## Searching crystals of four elements for a target Young's modulus

In this exercise, the Young's modulus of 13 crystals of four elements is calculated one candidate at a time, using PET-OMAD-S in UPET, until one comes within 9 GPa of 38 GPa.

From previous calculations we already know the mean nearest-neighbour distance of each candidate. These values are collected in the following table.

```
candidate    structure  mean nearest-neighbour distance (Å)
AlCo2CuO4         C2/m                                1.881
Zn2PbSe2S        P-3m1                                2.677
Si4GeSnC4           Cm                                1.959
TiMoSi2Ge2          C2                                2.550
Mg2GaIn3O8        R-3m                                2.046
Cs2YAgI6        P4/mmm                                3.132
Cd3Pb3B2C2       P-6m2                                2.383
AlIn4Sb4As        R-3m                                2.899
Hf2Si2PI          P4mm                                2.649
ZnCd2TeS2         P3m1                                2.510
Al5B2Sb2As5        R3m                                2.347
SrCuAuGe2        I-4m2                                2.693
Mg4NiAg3Sb4      P-43m                                2.672
```

Previous work on crystals of four elements shows that a larger mean nearest-neighbour distance mostly comes with a lower Young's modulus, which gives us a sensible order in which to try the candidates.

1. We start with Hf2Si2PI. Its Young's modulus is calculated to be 106 GPa.
2. Too high. A larger mean nearest-neighbour distance should help, so AlIn4Sb4As is next, with a mean nearest-neighbour distance of 2.899 Å. It gives 51 GPa.
3. To bring the value down, we pick a crystal with a larger mean nearest-neighbour distance: Cs2YAgI6, at 3.132 Å. This gives 17 GPa.

Over three runs, no crystal matched. Taking the results and the search rule together, the mean nearest-neighbour distance of the crystal sought ought to lie between 2.899 Å and 3.132 Å. No candidate left untried has a value in that range, so the search ends here. The best result was 51 GPa, for AlIn4Sb4As.